We want to find the pressure at which the elastic constant C44 of CaF2 (fluorite) comes to 36.8 GPa, to within 0.6 GPa, using PBE calculations in VASP 6.6.1. The available settings are 0, 4, 8 and 16 GPa, and any answer must come from this list.

Our first calculation was done at 0 GPa. It gives 29.3 GPa. The first run already used the setting at the end of the range, and its value came out too low. Only settings on one side remain, so the next run used 4 GPa, which gave 33.6 GPa. Drawing a straight line through the last two results puts the target at roughly 7.0 GPa. The next run was therefore at 8 GPa, the nearest available setting, and gives 36.9 GPa. This result is inside the tolerance, so the search is complete.